At what share of Y replaced by Ga does the mean nearest-neighbour distance of Y2Sc3N5 (C2/m) reach 2.12 Å, within 0.01 Å? Calculations with PET-MAD-S 1.6 in UPET are used to answer this. Calculations are available at the following settings only: 0, 25, 50, 75 and 100 %.

A first run at 25 % gives 2.20 Å. Since the result is too high and its trend with the setting is not yet known, a further run follows at 0 %, with 2.26 Å. Drawing a straight line through the two latest results gives roughly 58 %. The run is made at 50 %, the nearest available, and returns 2.15 Å. A linear estimate from the last two results places the target near 64 %. The closest setting that can be used is 75 %, which yields 2.14 Å. The last step went the right way but not far enough, so the next run is at 100 %, further on. It gives 2.12 Å. That result lies within the tolerance, and the search is complete.